Question: at what strain along [110] under uniaxial stress does the density of BaCaTi2O6 (P4/mmm) reach 5.013 g/cm³, within 0.004 g/cm³? I answered this with r2SCAN calculations in VASP. There are no runs outside -1.6, -0.8, 0, +0.8 and +1.6 %, so intermediate settings cannot be checked.

I began at +0.8 % and got 5.034 g/cm³. The last value is too high, and stretching a crystal usually lowers its density. The next setting is therefore +1.6 %, with a result of 5.012 g/cm³. That is within the tolerance of the target, so the search stops here after two runs.